# Finding the biaxial strain in the (001) plane that gives TaNbO5 (Pm) the wanted band gap

The goal is a band gap of 1.53 eV for TaNbO5 (Pm), with a tolerance of 0.01 eV, and the setting we vary is the biaxial strain in the (001) plane. Each run is a PBEsol calculation in VASP. The set of possible runs is limited to 0, +0.8, +1.6 and +2.4 %.

Starting at 0 %, the result is 1.77 eV. So the opening run was at the edge of the range, and it gave too high a value. There is no room to go further out, which means every remaining candidate is on one side. We take +0.8 % next and get 1.56 eV. That went the right way without reaching the target. Going further, to +1.6 %, gives 1.49 eV. The search stops with no setting found. The two neighbours +0.8 % and +1.6 % bracket the target, 1.53 eV, but both results are outside the tolerance. We report +0.8 % as the closest, at 1.56 eV, and note that a straight line between the two results reaches the target at about +1.14 %.